Finding the biaxial strain in the (0001) plane at which Fe3Au3O8 (R32) attains a chosen mean nearest-neighbour distance

The aim here is to find at which biaxial strain in the (0001) plane the mean nearest-neighbour distance of Fe3Au3O8 (R32) comes to 1.900 Å, within 0.001 Å. I answer this with PBE calculations in VASP. Calculations can be carried out only at the following settings: -3, -2, -1 and 0 %.

I began at 0 % and obtained 1.911 Å. It is known that stretching a crystal usually moves its atoms apart. As my value so far was too high, I moved to -2 %, where the calculation gave 1.903 Å. From a linear estimate through the last two points, the target should lie at roughly -2.8 %. I chose -3 % as the nearest available setting, which gave 1.900 Å. This is close enough to 1.900 Å to fall within the tolerance, so no further runs were needed.